Finding a crystal with a wanted maximum zone-centre phonon frequency without LO shift among crystals of space group F222

Among 14 crystals of space group F222, we want one with a maximum zone-centre phonon frequency without LO shift of 449.13 cm⁻¹, accepting a deviation of up to 5.00 cm⁻¹. The candidates are run one by one with PET-OMat-S in UPET. Earlier calculations already give the mean nearest-neighbour distance for every candidate. These values are collected here.

```
candidate	mean nearest-neighbour distance (Å)
ZrNbSi4	2.613
TiNbSi4	2.551
ZrWSi4	2.573
TaNiSi2Ge2	2.657
Ga2Si3Ge	2.571
HfTaSi4	2.592
TiAl4Mo	2.694
NiWSi4	2.520
VMoSi2Ge2	2.540
ZrVSi4	2.568
NbMoSi2Ge2	2.590
ZnCdP4	2.323
ZrTaSi4	2.611
ZrHfSi4	2.651
```

Within crystals of space group F222, earlier results link a larger mean nearest-neighbour distance to a lower maximum zone-centre phonon frequency without LO shift in most cases. This relation shapes the choice of candidates. Our first calculation was for TiNbSi4. Its maximum zone-centre phonon frequency without LO shift is 415.16 cm⁻¹. Too low. We therefore moved to a smaller mean nearest-neighbour distance and took VMoSi2Ge2, with 2.540 Å. It yields 393.10 cm⁻¹. This is a step away from the target. VMoSi2Ge2 does not follow the rule of thumb, so the mean nearest-neighbour distance cannot be the whole story. Since the value is too low, we picked NiWSi4, which has a smaller mean nearest-neighbour distance of 2.520 Å. The result is 416.42 cm⁻¹. This falls short of the target. A candidate with a smaller mean nearest-neighbour distance is needed, and ZnCdP4, with a mean nearest-neighbour distance of 2.323 Å, gives 451.75 cm⁻¹. The result lies close enough to 449.13 cm⁻¹, which makes this crystal the one we wanted. The search ended after four runs.